The question in this section is which of 16 crystals of three elements has a volume per atom of 14.959 Å³, to within 0.500 Å³. The volume per atom was calculated one candidate at a time with SevenNet-0 in SevenNet.

The following table lists the known mean atomic mass of each candidate.

```
candidate	mean atomic mass (u)
CoIrRu (P3m1)	117.41
AlIn6As7 (I-4m2)	88.60
Be4SO3 (Imma)	14.51
Mg3AsN (Pm-3m)	32.37
SrPbO3 (Imma)	68.56
TaAlO4 (C2/c)	45.32
HfCdO3 (C2/m)	67.78
CdSnO2 (Pmn2_1)	65.78
ZrVC2 (R-3m)	41.55
Nb6AlSb (Pm-3)	88.27
ScAgS2 (R3m)	54.24
Be2SeS (P-4m2)	32.26
Na3Ag2F5 (Immm)	37.97
FeNiTe2 (P-3m1)	92.43
Sn2TeO5 (C2/c)	55.63
CrPO4 (Cmcm)	24.49
```

For crystals of three elements, earlier results suggest that a higher mean atomic mass usually goes with a larger volume per atom. This trend helped to decide which candidate to try next. The first candidate is Be4SO3, and its volume per atom comes out as 8.816 Å³. As this is too low, a crystal with a higher mean atomic mass was needed, and ScAgS2, at 54.24 u, gives 21.146 Å³. Based on a straight line through the last two results, the mean atomic mass needed is about 34.30 u. The closest remaining candidate is Mg3AsN (32.37 u), giving 15.286 Å³. Since this is within the tolerance, the search ended here with the crystal that was being looked for, having needed three runs.